To find where the mean nearest-neighbour distance of ZnTe (zinc blende) comes to 2.621 Å, within 0.001 Å, we vary the biaxial strain in the (110) plane and calculate each setting with PBEsol in GPAW. We can compute the crystal only at -1.5, -1, -0.5 and 0 %.

We start at -0.5 % and obtain 2.614 Å. The value so far is too low. Since stretching a crystal usually moves its atoms apart, the next run moves to 0 %, which gives 2.621 Å. This result lies close enough to the target of 2.621 Å, and the search ends after two runs.